Biaxial strain in the (001) plane required for a given mean nearest-neighbour distance of Ba2YInSe5 (Cmc2_1)

Calculations with PBEsol in GPAW 26.7.0 determine which biaxial strain in the (001) plane brings the mean nearest-neighbour distance of Ba2YInSe5 (Cmc2_1) to 2.799 Å, within 0.001 Å. Only the settings 0, +1.5, +3 and +4.5 % are accessible to the calculations.

The search starts at 0 %, which gives 2.795 Å.
The current value is too low. Since stretching a crystal usually moves its atoms apart, the next run moves to +3 %, which gives 2.802 Å.
By a linear estimate through the last two points, the target lies at about +1.7 %. The next run uses +1.5 % and yields 2.799 Å.
With this result inside the tolerance of the target, the search is complete.

The table below lists all runs described above in the order in which they were carried out.

```
strain (%),mean nearest-neighbour distance (Å)
0,2.795
3,2.802
1.5,2.799
```